### Matching a target maximum gap near the Fermi level among germanium-doped crystals

The aim is to find, among 10 germanium-doped crystals, one whose maximum gap near the Fermi level is 0.5 eV within 0.1 eV. Candidates are done one at a time, with LDA in GPAW. For each candidate, the distance to the site's neighbours is already known from earlier calculations. The values follow.

```
candidate   crystal structure                             defect  mean distance to neighbours (Å)
AlIn2AsP2               I-4m2         Ge-doped, cell of 30 atoms                           2.5458
Ga2AsP                  P-4m2         Ge-doped, cell of 32 atoms                           2.3870
AlP               zinc blende         Ge-doped, cell of 32 atoms                           2.4204
Mg2SiSnN4                 I-4         Ge-doped, cell of 32 atoms                           1.8619
Al2AsP                  P-4m2         Ge-doped, cell of 32 atoms                           2.4212
AlGa2InAs4                 Cm         Ge-doped, cell of 32 atoms                           2.4711
Al3AsP2                 I-4m2         Ge-doped, cell of 30 atoms                           2.3803
BN                          –  Ge-doped, sheet, cell of 32 atoms                           1.8128
Al4GaP5                   I-4         Ge-doped, cell of 30 atoms                           2.4215
AlBN2                       –  Ge-doped, sheet, cell of 32 atoms                           1.8719
```

Among germanium-doped crystals, those with a larger distance to the site's neighbours mostly have a smaller maximum gap near the Fermi level. Earlier results show this. The search uses it.

The search starts with Ge-doped AlP. The result is 1.1 eV. The result is above the target, so a crystal with a larger distance to the site's neighbours comes next. This is Ge-doped AlGa2InAs4, with 2.4711 Å. Its result is 0.3 eV. The linear estimate from the last two results is a distance to the site's neighbours of about 2.4584 Å. Among the remaining candidates, Ge-doped Al4GaP5 is nearest, with 2.4215 Å. The result is 1.1 eV. Nothing was found in three runs. By the search rule and the results so far, the distance to the site's neighbours of the wanted crystal lies between 2.4215 Å and 2.4711 Å. No candidate left to try falls there. The closest was Ge-doped AlGa2InAs4's, 0.3 eV.